Task: find the pressure at which GaN (wurtzite) has a lattice parameter a of 3.20 Å, give or take 0.01 Å. Each run uses PBE in VASP. Calculations can be run at 0, 3, 6 and 9 GPa, and at no other setting.

A first calculation at 0 GPa gives 3.22 Å.

So far the value is too high. Since pressure usually shortens the lattice parameters, the search moves to 3 GPa. The result is 3.20 Å. The result falls within the tolerance. No further runs are needed.